Searching films with (110) faces that contain nitrogen for a target minimum direct gap

Goal: among 9 films with (110) faces that contain nitrogen, one with a minimum direct gap of 0.88 eV, within 0.10 eV. Candidates run one by one with PBEsol in VASP. The mean nearest-neighbour distance of each candidate is known from earlier calculations.

\begin{tabular}{lrrr}
\hline
candidate & crystal structure & film & mean nearest-neighbour distance (Å) \\
\hline
InAlN2(110) & I-42d & 10.0 Å & 1.922 \\
Mg2BeSi3N6(110) & – & 10 Å, Be at the surface & 1.764 \\
Sc4AlN5(110) & I4/mmm & 8.8 Å & 2.108 \\
Sc3Ga2N5(110) & I4/mmm & 4.4 Å & 2.096 \\
ScN(110) & rock salt & 6.3 Å & 2.069 \\
AlN(110) & zinc blende & 15.5 Å & 1.866 \\
TaNO(110) & C2/m & 11.1 Å & 1.908 \\
CuSi2N3(110) & Cmc2\_1 & 14.2 Å & 1.745 \\
Al2GaN3(110) & – & 9 Å, Ga at the surface & 1.985 \\
\hline
\end{tabular}

In earlier results for films with (110) faces that contain nitrogen, the minimum direct gap is mostly smaller when the mean nearest-neighbour distance is larger. This is used to pick candidates. First candidate: Sc4AlN5(110), minimum direct gap 0.31 eV. That is too low, so the next candidate has a smaller mean nearest-neighbour distance: Al2GaN3(110), with 1.985 Å. It gives 0.37 eV. The result is too low, so InAlN2(110) follows, its mean nearest-neighbour distance smaller at 1.922 Å. Result 1.20 eV. The search ended without a match after three runs. From the results so far and the search rule, the wanted crystal should have a mean nearest-neighbour distance between 1.922 Å and 1.985 Å, but no untried candidate falls in that range. The closest result was that of InAlN2(110), at 1.20 eV.